Matching a wanted band gap among crystals of space group R3

Among 11 crystals of space group R3, we look for one whose band gap is 0.99 eV, give or take 0.10 eV, using PBEsol in GPAW 26.7.0 to calculate one candidate after another. Earlier calculations give the formation energy of each candidate, as listed below.

```
candidate   formation energy (eV/atom)
HfCd2GeO6                       −2.008
Al3BiO6                         −2.484
NaLiTa2O6                       −2.690
TiRuBi2O6                       −1.606
LaFeBi2O6                       −1.701
Al4Pt3Rh                        −0.998
IrRu3Ge4                        −0.294
MnGa3Co3Pb                      −0.004
BaSrLaRuO6                      −2.418
ScTi2BiO6                       −2.621
Co3IrSi3Ge                      −0.566
```

Earlier results for crystals of space group R3 show that those with a higher formation energy mostly have a smaller band gap. This guides the choice of the next candidate.

We begin with MnGa3Co3Pb. Its band gap comes out as 0.00 eV.

The result lies below the target. We move to a crystal with a lower formation energy, Al4Pt3Rh (−0.998 eV/atom), and get 0.00 eV.

Since the result is too low, the search turns to LaFeBi2O6, whose formation energy is lower at −1.701 eV/atom. Its result is 1.04 eV.

This crystal meets the target, and the search stops here.